Calculations with PBE in VASP are used to determine the biaxial strain in the (0001) plane at which the volume per atom of YAuO2 (P6_3/mmc) equals 17.5 Å³, within 0.1 Å³. Runs can be performed at -1.5, 0, +1.5 and +3 %, and at no other setting.

The first run, at 0 %, gives 16.8 Å³. It is known that stretching a crystal usually gives it more volume. As the value was too low, the search moved to +3 %, and the result was 17.5 Å³. This is within the tolerance, and the search was stopped after two runs.